Crystals of space group I-4m2 that contain sulfur screened for a given band gap

Calculations with HSE06@PBE in GPAW 26.7.0 were run one candidate at a time to find which of 11 crystals of space group I-4m2 that contain sulfur had a band gap of 2.7 eV, within 0.1 eV. All structures used here had first been relaxed with PBEsol. The following table lists the mean atomic mass, already known for each candidate.

```
candidate,mean atomic mass (u)
ZrHfS4,66.3
Zn2CdSeS2,64.4
LiBeAgS2,37.6
Cd2HgSe2S,102.6
Cd2HgS3,86.9
Mg2HgSe2S,73.2
LiZnAgS2,48.9
MgCd2Te2S,89.4
Mg3Se2S,43.8
BeCd2Te2S,86.8
LiZnInS2,50.3
```

The choice of the next candidate followed earlier results for crystals of space group I-4m2 that contain sulfur, in which a higher mean atomic mass was mostly accompanied by a smaller band gap.

First, LiZnAgS2 was calculated, giving a band gap of 1.6 eV. The value fell short of the target, so the search turned to a crystal with a lower mean atomic mass, LiBeAgS2 at 37.6 u. The result was 2.7 eV. That result matched 2.7 eV within the tolerance, so the search stopped after two runs.